# Adjusting strain along [010] under uniaxial stress to reach a target uniaxial stress in SnSeS (C2/m)

For SnSeS (C2/m), the strain along [010] under uniaxial stress is varied until the uniaxial stress comes to -1.062 GPa within 0.200 GPa, with each run calculated by PET-OMat-S+D3(BJ) in UPET 0.3.1. The available settings are -2, -1, +1 and +2 %, and runs at settings in between are not possible.

The first run, at +2 %, gives 1.831 GPa. At present the value is too high. Physics tells us that more stretching needs more tensile stress, so -1 % comes next. Its result is -0.967 GPa. After two runs, -1 % gives -0.967 GPa, which is close enough to -1.062 GPa.